Which of 10 crystals that contain hafnium has a formation energy of −1.92 eV/atom, within 0.06 eV/atom? Candidates are calculated one at a time, using PBE in the unnamed code.

The mean nearest-neighbour distance of every candidate is known from earlier calculations. It is listed below.

```
candidate	structure	mean nearest-neighbour distance (Å)
HfGeO4	Cmmm	1.960
Zr2HfSe6	P-3m1	2.843
HfSnPb2O6	P4mm	2.160
SrHfO3	P4/mbm	2.202
HfGaP2F	P-6m2	2.357
Hf2NbN3	I4/mmm	2.212
HfTi2PbO6	R32	2.037
ZrHf5N6	P-62m	2.271
HfGeO4	P-4m2	1.955
HfGe2SnO8	Cm	1.937
```

Earlier results for crystals that contain hafnium show a trend. Those with a larger mean nearest-neighbour distance mostly have a higher formation energy. This guides the choice.

First up: Hf2NbN3, with a calculated formation energy of −1.44 eV/atom. The result exceeds the target. So the search moves to a smaller mean nearest-neighbour distance, picking HfTi2PbO6 (2.037 Å). The result is −2.46 eV/atom. Linear estimate for the mean nearest-neighbour distance: about 2.130 Å. Nearest remaining candidate: HfSnPb2O6, at 2.160 Å. Result: −1.93 eV/atom. This is the crystal that was looked for. The search took three runs.